The search is for one of 11 crystals of space group P-3m1 with an elastic constant C33 of 228.7 GPa, give or take 10.0 GPa. Each candidate is calculated in turn with MACE-MPA-0 in MACE.

From previous calculations, the candidates have these values of volume per atom:

```
candidate  volume per atom (Å³)
FeMoP2                     12.8
LaTiAl2O6                  11.7
ScBi3O6                    16.7
CrW2                       15.1
K2BaS2                     33.3
NiAuBi2                    23.1
SrCd2Sb2                   31.4
Fe5Pd                      12.6
Hf5NbC2N4                  11.7
Pb6Te5Se                   34.5
La2O3                      16.5
```

For crystals of space group P-3m1, earlier results show that volume per atom and elastic constant C33 tend to move in opposite directions: a larger volume per atom mostly means a lower elastic constant C33. We use this to pick the next candidate.

First up is NiAuBi2, and its elastic constant C33 is 115.4 GPa.

Since the value falls short, we look for a smaller volume per atom and choose La2O3, with 16.5 Å³. Its result is 122.9 GPa.

That is too low, so the next pick has a smaller volume per atom: LaTiAl2O6, at 11.7 Å³. It gives 242.0 GPa.

A straight line through the last two results puts the target at a volume per atom of about 12.2 Å³. Of the crystals left, Fe5Pd comes closest, at 12.6 Å³, and it gives 222.1 GPa.

That matches the target of 228.7 GPa, so this crystal is the one the search was after.